The task is to set the pressure so that the density of GaAlN2 (P3m1) is 4.751 g/cm³, give or take 0.009 g/cm³. We use PET-OMat-S calculations in UPET 0.3.1. The runs are limited to 0, 2.5, 5 and 7.5 GPa.

We begin with a run at 0 GPa. It gives 4.629 g/cm³. It is known that pressure raises the density. The current value is too low, so the next setting was 5 GPa. This run gave 4.753 g/cm³. This is within the tolerance of the target, so the search ends.